We want a crystal among 14 crystals of space group P-3m1 whose density of states near the Fermi level is 1.00 states/eV per atom to within 0.03 states/eV per atom. Each candidate is calculated separately with r2SCAN in Quantum ESPRESSO. Before these calculations, the structures were relaxed with PBE.

Known values of mean atomic mass for all candidates:

```
candidate  mean atomic mass (u)
FeNi5                     58.22
CoNi2Si6                  38.31
ZrWN2                     75.77
WMoN2                     76.95
ScTaS2                    72.51
FeCo5                     58.42
Ba2ZrVS6                  60.92
CoIr2Si6                  67.99
CrRe2                    141.47
Ti3CN2                    30.60
Ni2RuSi6                  43.00
Ni2PtSi6                  53.44
CoRu                      80.00
Ni2IrSi6                  53.12
```

In earlier results on crystals of space group P-3m1, the density of states near the Fermi level was mostly higher for those with a higher mean atomic mass. This trend guides the choice.

1. ZrWN2 is calculated first and gives 0.28 states/eV per atom.
2. The value is too low. Moving to a higher mean atomic mass, we take CrRe2, whose mean atomic mass is 141.47 u, and obtain 0.99 states/eV per atom.

This crystal is the one that was looked for, so the search ends after two runs.